Calculations with GFN1-xTB in tblite serve to find the biaxial strain in the (100) plane at which the in-plane stress of Si3Ge (Fmm2) equals -2.5 GPa within 0.3 GPa. No settings other than -2, -1, +1 and +2 % were accessible to the calculations.

The search starts at +1 %, which gives 1.3 GPa. It is known that more stretching needs more tensile stress. As the current value is too high, the next run uses -1 % and gives -1.3 GPa. Drawn through the last two runs, a straight line meets the target at about -1.9 %. The next run is at -2 %, the nearest setting, and gives -2.6 GPa. With this value inside the tolerance, no further runs are needed.